We searched for the pressure at which LiZnP (half-Heusler) had a lattice parameter a of 5.686 Å, allowing a deviation of 0.010 Å. All runs used PBEsol in CP2K. We restricted ourselves to 0, 4, 8 and 12 GPa, because no calculations could be carried out at any other setting.

Our first run was at 4 GPa. It gave 5.593 Å.

At this point the value was too low. We knew that pressure usually shortens the lattice parameters, so we chose 0 GPa as the next setting, on the side that this pointed to. It gave 5.690 Å.

That result fell within the tolerance of the target, and we ended the search after two runs.

Between the runs, an interpolation gave about 0.16 GPa as the setting for exactly 5.686 Å.